Which strain along [001] under uniaxial stress gives ZrHfO4 (I4_1/a) a volume per atom of 11.30 Å³? A deviation of up to 0.01 Å³ is accepted. The volume per atom is calculated with PBE in VASP 6.6.1. The available settings are -1, -0.5, 0, +0.5 and +1 %. No others can be computed.

Start at +1 %. This gives 11.48 Å³. So far the result is too high. We know that stretching a crystal usually gives it more volume. That points to +0.5 %, which gives 11.43 Å³. A straight line through the last two results points to -0.80 %. The nearest setting we can use is -1 %. It gives 11.30 Å³. This is within the tolerance. The search ends.

Here are all the runs, in the order they were done.

```
strain (%)	volume per atom (Å³)
1	11.48
0.5	11.43
-1	11.30
```